Using SCAN in GPAW, we calculate the band gap of 11 crystals of space group Pm one at a time until one reaches 1.476 eV, within 0.100 eV. All structures had been relaxed with r2SCAN before the properties were calculated with a different method.

Each candidate's mean atomic mass is known already. These values are listed below.

| candidate | mean atomic mass (u) |
|---|---|
| AlIn2BN4 | 40.43 |
| CoPd3Pt4Si8 | 86.45 |
| Al3GaSb2As2 | 68.00 |
| Mg3ZnSeS3 | 39.18 |
| ZnPb3SeS3 | 107.77 |
| GaAl3As4 | 56.29 |
| AlGa2BN4 | 29.16 |
| AlGa2BP2N2 | 33.40 |
| NiPtIr2Si4 | 93.82 |
| ZnCd3SeS3 | 72.22 |
| HfPt3Si4 | 109.51 |

To decide which candidate to try, we rely on earlier results for crystals of space group Pm, in which those with a higher mean atomic mass mostly have a smaller band gap.

1. The first candidate is NiPtIr2Si4, whose band gap comes out at 0.000 eV.
2. As this falls short, the next choice is GaAl3As4, whose mean atomic mass of 56.29 u is lower, and its result is 1.515 eV.

The search is thus finished after two runs, since this crystal is the one we set out to find.